# Screening crystals of space group P4/mbm for a target density of states near the Fermi level

Which of 11 crystals of space group P4/mbm has a density of states near the Fermi level of 0.289 states/eV per atom, within 0.030 states/eV per atom? The density of states near the Fermi level is calculated with PBEsol in VASP, one candidate at a time. The table below lists the volume per atom of every candidate, taken from earlier calculations.

```
candidate	volume per atom (Å³)
Y2MgGe2	21.723
Sc2Ni2Sn	16.480
Ti2IrSi2	14.385
LaB2C2	11.329
Zr3Ga2	19.360
SrNbO3	12.904
YB2C2	9.971
La2MgGe2	25.152
Al2Mo3	15.006
ScB2C2	8.892
NaAsTe2	26.517
```

Among crystals of space group P4/mbm, a larger volume per atom mostly goes with a higher density of states near the Fermi level, according to earlier results. We use this to choose the next candidate.

1. First, La2MgGe2 is calculated. The result is 0.381 states/eV per atom.
2. Since the value is too high, we choose Y2MgGe2, whose volume per atom is smaller, at 21.723 Å³. Its result is 0.299 states/eV per atom.

The search is therefore complete after two runs, and this crystal is the answer.